We look for a crystal with a minimum direct gap of 1.90 eV, allowing 0.10 eV, among 14 crystals that contain zinc. One candidate at a time is calculated with RPBE in SIESTA.

The table below lists each candidate with its mean atomic mass, which is known in advance.

```
candidate,mean atomic mass (u)
ZnTe (wurtzite),96
ZnP2O6 (C2/c),25
Mg2Zn3Cd2O7 (R3m),42
Mg2Zn2SeS3 (Pm),44
Cu2ZnSnS4 (I-4),55
Zn2SiO4 (spinel),32
Mg3ZnO4 (Cmmm),25
ZnHgSeS (R3m),94
MgZnSeS (R3m),50
Mg2ZnCdO4 (P4mm),36
Sc4ZnCdO8 (F-43m),35
Zn2Cd2SeS3 (Pm),66
Zn2SeS (P-4m2),60
MgHfZn3O6 (R3m),45
```

To choose among the candidates, we use what earlier results for crystals that contain zinc show: a higher mean atomic mass mostly comes with a smaller minimum direct gap. The first candidate is ZnP2O6, with a minimum direct gap of 4.70 eV. Since the result lies above the target, we turn to a crystal with a higher mean atomic mass. This is Zn2SeS, at 60 u, and it gives 1.72 eV. A linear estimate from the last two results places the target near a mean atomic mass of 58 u. The closest remaining candidate is Cu2ZnSnS4, at 55 u. It gives 0.15 eV. The rule of thumb fails for Cu2ZnSnS4, whose result lies further from the target. Something besides the mean atomic mass plays a part, and the search continues. Since the result lies below the target, we turn to a crystal with a lower mean atomic mass. This is Zn2SiO4, at 32 u, and it gives 2.37 eV. The last two points, on a straight line, reach the target at a mean atomic mass near 37 u. The nearest candidate still untried is Mg2ZnCdO4 (36 u), which gives 1.84 eV. This crystal is the one that was looked for, so the search ends here.